# Strain along [0001] under uniaxial stress needed for a given volume per atom in Hf2CN (R-3m)

Search over strain along [0001] under uniaxial stress for Hf2CN (R-3m). Target volume per atom: 11.89 Å³ ± 0.01 Å³. Method PBEsol, program VASP. The available settings are -0.75, 0, +0.75 and +1.5 %, and no others can be run.

First run at 0 % gives 11.80 Å³. As stretching a crystal usually gives it more volume, a value that is too low calls for a step toward +0.75 %. That run gives 11.85 Å³. Straight-line estimate: +1.35 %. Next run at +1.5 %, the nearest available, returns 11.89 Å³. That meets the target of 11.89 Å³ within tolerance. Search closed after three runs.

All runs described above are listed below in the order they were made.

```
strain (%),volume per atom (Å³)
0,11.80
0.75,11.85
1.5,11.89
```